Among 10 cobalt-doped crystals, find one with a substitution energy of 2.111 eV (tolerance 0.060 eV). Calculations: PET-OMat-S+D3(BJ) in UPET, one candidate per run.

Each candidate's distance to the site's neighbours, from earlier calculations:

| candidate | crystal structure | defect | mean distance to neighbours (Å) |
|---|---|---|---|
| CuInS2 | I-42d | Co-doped, cell of 32 atoms | 2.258 |
| ZnGa2S4 | I-4 | Co-doped, cell of 35 atoms | 2.236 |
| TiPtGe | half-Heusler | Co-doped, cell of 24 atoms | 2.445 |
| CuAg3Cl4 | P-43m | Co-doped, cell of 32 atoms | 2.292 |
| NiCu2 | fluorite | Co-doped, cell of 24 atoms | 2.332 |
| Mn4Al11 | P-1 | Co-doped, cell of 30 atoms | 2.585 |
| AlGaAg2Te4 | I-4 | Co-doped, cell of 32 atoms | 2.524 |
| GaInS2 | P6_3mc | Co-doped, cell of 32 atoms | 2.299 |
| RuSb2 | Pnnm | Co-doped, cell of 24 atoms | 2.585 |
| Ru4Si3Ge | R3 | Co-doped, cell of 32 atoms | 2.657 |

Going by past results for cobalt-doped crystals, those with a larger distance to the site's neighbours mostly show a lower substitution energy, and the candidate is chosen accordingly.

First up: Co-doped Ru4Si3Ge, giving 0.212 eV. Too low. A smaller distance to the site's neighbours should help, so the next candidate is Co-doped CuInS2, with a distance to the site's neighbours of 2.258 Å. It gives 0.615 eV. Fell short. Next, Co-doped ZnGa2S4, whose distance to the site's neighbours is smaller at 2.236 Å, gives 2.093 eV. It matches 2.111 eV, which ends the search after three runs.